**Biaxial strain in the (001) plane required for a target effective hole mass in MgSn5O6 (P4mm)**

The question was at which biaxial strain in the (001) plane the effective hole mass of MgSn5O6 (P4mm) reached 1.347 mₑ, within 0.008 mₑ. It was answered with r2SCAN+D3(BJ) calculations in VASP. Runs were available for 0, +0.75, +1.5 and +2.25 %, and only for these.

The first run, at +2.25 %, gave 1.493 mₑ. The first run used a setting at one end of the range and gave a value that was too high. The search therefore moved to the only side left and tried +0.75 %, which gave 1.417 mₑ. A linear estimate from the last two runs put the target at about −0.63 %. The run was made at 0 %, the closest setting available, and gave 1.342 mₑ. This lay close enough to 1.347 mₑ, and the search was ended after three runs.